The question here is which of 13 crystals of space group R-3m has a density of 12.680 g/cm³, within 0.400 g/cm³. The density is calculated one candidate at a time with revPBE in GPAW 26.7.0.

To guide the choice, the table below gives the known mean atomic mass of every candidate.

| candidate | mean atomic mass (u) |
|---|---|
| CuIr | 127.88 |
| TaCu | 122.25 |
| YAlN2 | 35.98 |
| GaInN2 | 53.14 |
| ScInN2 | 46.95 |
| Sn2TeSe | 111.00 |
| AlNi | 42.84 |
| PtIr | 193.65 |
| Ta8C5 | 115.97 |
| NaCoO2 | 28.48 |
| MgZnO2 | 30.42 |
| Al2AsP | 39.96 |
| Sb | 121.76 |

The choice of candidates is guided by earlier results for crystals of space group R-3m, in which a higher mean atomic mass mostly came with a higher density.

The search begins with NaCoO2. Its calculated density is 4.753 g/cm³. This is too low, so a crystal with a higher mean atomic mass is next: Sn2TeSe, whose mean atomic mass is 111.00 u. It gives 5.981 g/cm³. That is below the target, so we choose PtIr, whose mean atomic mass of 193.65 u is higher. It gives 21.219 g/cm³. Following a straight line through the last two results, the target should lie near a mean atomic mass of 147.33 u. The closest remaining candidate, CuIr at 127.88 u, gives 15.544 g/cm³. To bring the value down, we go to a lower mean atomic mass. The candidate Sb, at 121.76 u, gives 6.189 g/cm³. Since the value is too low, the next candidate is TaCu, with a higher mean atomic mass of 122.25 u. Its result is 12.697 g/cm³. This crystal therefore meets the requirement, which completes the search.